Which of 11 films with (11-20) faces has an electron affinity of 3.85 eV, within 0.04 eV? Candidates are calculated one at a time with HSE06 in the unnamed code. The calculations used crystal structures relaxed with PBEsol. Earlier calculations provide the band gap for all candidates, as listed below.

```
candidate,crystal structure,film,band gap (eV)
ScAl2InN4(11-20),P3m1,5.0 Å,2.24
Ga5AsP4(11-20),R3m,7.8 Å,1.80
AlInSbAs(11-20),P3m1,6.5 Å,1.24
Cs2TiBr3Cl3(11-20),R3m,7.4 Å,3.13
LiCuBrCl(11-20),P3m1,11.6 Å,4.01
La2MgHfSO5(11-20),–,"11 Å, S at the surface",4.23
ZnHgTeSe(11-20),R3m,6.5 Å,1.80
Hg2TeSe(11-20),P3m1,4.5 Å,2.23
Zr2AuIrSn2(11-20),R3m,9.0 Å,0.16
GaIn3N4(11-20),R3m,3.4 Å,2.21
MgZn2P2(11-20),–,"8 Å, Zn at the surface",1.66
```

Among films with (11-20) faces, a larger band gap has mostly gone together with a smaller electron affinity in earlier results, and the choice was made accordingly. Ga5AsP4(11-20) is calculated first. Its electron affinity is 3.91 eV. Because the result is too high, GaIn3N4(11-20) is calculated next, as its band gap of 2.21 eV is larger. It gives 3.87 eV. The search ends here, as this crystal fits the target. In total, two runs were made.